Which of 10 crystals of space group Imm2 has a maximum zone-centre phonon frequency without LO shift of 284.2 cm⁻¹, within 20.0 cm⁻¹? We calculate the maximum zone-centre phonon frequency without LO shift one candidate at a time with PET-OMat-S in UPET 0.3.1.

The table below lists the bulk modulus for every candidate, taken from earlier calculations.

```
candidate  bulk modulus (GPa)
NbSi2Ge2C               100.3
In3Sb2P                  43.5
CoNiIrSi6               169.4
AlNiCu                  148.3
MnZnCdSe3                49.0
GaFe2N3                 180.2
Au2GeSe3                 54.0
AlGa2N3                 175.2
MnPtTe2                  69.7
GaIn2As2N                65.3
```

Earlier results for crystals of space group Imm2 show that those with a higher bulk modulus mostly have a higher maximum zone-centre phonon frequency without LO shift, which guides our choice among them.

We start with MnZnCdSe3, which gives 214.2 cm⁻¹.

The value is too low, and MnPtTe2, having a higher bulk modulus of 69.7 GPa, is therefore examined. It gives 180.6 cm⁻¹.

The result for MnPtTe2 moved away from the target, against the rule of thumb, so the bulk modulus is not all that counts. We continue the search. Since the value falls short, we try AlNiCu, whose bulk modulus is higher at 148.3 GPa. It gives 302.4 cm⁻¹.

This crystal fits the search, and no further candidates need to be checked.